Among 10 crystals that contain oxygen, a crystal with a Young's modulus of 72.09 GPa, within 4.00 GPa, is sought. Candidates are calculated one after the other with MACE-MPA-0 in MACE.

For each candidate, the formation energy has been determined in earlier calculations. These values are collected in the table below.

```
candidate    structure  formation energy (eV/atom)
SrCaHf2O6       P4/mmm                       −3.46
MgZn3Si4O12         C2                       −2.54
Zn2CdCuO4           Pm                       −1.16
MgCd6O7           C2/m                       −1.37
ScBS2O              Cc                       −1.75
ZnCd4O5         I4/mmm                       −1.17
SrZrSeO2        P4/mmm                       −2.59
Al2GaBiO6           R3                       −2.32
Ba2ScNbO6        Fm-3m                       −3.22
HfTiPb2O6        Fm-3m                       −2.57
```

In choosing candidates, use is made of earlier results for crystals that contain oxygen, in which a lower Young's modulus was mostly found where the formation energy was higher. A first calculation was made for MgZn3Si4O12, giving 126.89 GPa. The last result lies above the target, which points to a crystal with a higher formation energy. ScBS2O, at −1.75 eV/atom, produces 112.02 GPa. That is too high, so the next candidate should have a higher formation energy: Zn2CdCuO4, with a formation energy of −1.16 eV/atom. It gives 71.23 GPa. The target of 72.09 GPa is met by this crystal, so the search is ended here.